This section describes a search over 11 crystals of four elements. The target is a lattice thermal conductivity at 300 K of 59.3 W/(m K), with a tolerance of 1.0 W/(m K), and each lattice thermal conductivity at 300 K is computed with PBEsol in VASP, one candidate at a time.

The table below gives the Debye temperature for each candidate, taken from earlier calculations.

```
candidate,elastic Debye temperature (K)
KLiZnTe2 (I-4m2),175.1
Zn2AlCuS4 (I-42m),378.3
Al3Ga3AsP5 (P3m1),440.5
MgBeCdS3 (P3m1),299.6
Cd5TeSeS3 (R3m),190.9
AlBSbAs (R3m),404.7
In6SbAs3P2 (P3m1),236.2
InBSbP (P3m1),352.9
ZnCdTeSe (Pmm2),200.7
InCd2AgSe4 (I-42m),178.7
ScAlGa2N4 (P-4m2),567.1
```

Among crystals of four elements, a higher Debye temperature mostly goes with a higher lattice thermal conductivity at 300 K, according to earlier results. This guided which candidate to try next.

For KLiZnTe2, the first candidate, the calculated lattice thermal conductivity at 300 K is 1.1 W/(m K).

Too low, so we move to a higher Debye temperature. The candidate ScAlGa2N4 has 567.1 K and gives 59.8 W/(m K).

Since this crystal meets the target, we stop here.